Adjusting the biaxial strain in the (010) plane until LaYNb2O8 (C2) has the required minimum direct gap

The question is which biaxial strain in the (010) plane gives LaYNb2O8 (C2) a minimum direct gap of 3.65 eV, to within 0.01 eV. I answered it with PBEsol calculations in VASP 6.6.1. Runs are only available at 0, +1.5, +3 and +4.5 %.

First run at 0 %, result 3.72 eV.
The value from the first run, at the edge of the available settings, is too high. That leaves one direction only, and +3 % gives 3.65 eV.
This is within the tolerance, and the search is done.